Searching crystals of three elements for a wanted volume per atom

Here we have 10 crystals of three elements, and we look for one with a volume per atom of 23.79 Å³, within 0.60 Å³. The volume per atom is calculated for one candidate at a time with r2SCAN in VASP.

Before we start, the table shows the known mean atomic mass of every candidate.

```
candidate,structure,mean atomic mass (u)
AlInAs2,Cm,72.91
Ga3Sb2P,Imm2,80.61
SiCO4,P-6m2,17.35
W3Mo5N8,Cm,71.46
GaAlSb2,R-3m,85.06
Sc2Si2O7,Fd-3m,23.46
Rb2Cu3S4,Fmmm,54.42
MoTe3O12,Pmmm,41.92
ScCuS2,P-4m2,43.16
GaAuPd2,P4_2/mmc,119.88
```

For crystals of three elements, a higher mean atomic mass mostly goes with a larger volume per atom, as earlier results show. That helps us decide which candidate to try.

Our first candidate, ScCuS2, gives 20.92 Å³. Too low. So we look for a higher mean atomic mass and choose Rb2Cu3S4, at 54.42 u. Its result is 24.00 Å³. This crystal matches the target of 23.79 Å³, so we are done after two runs.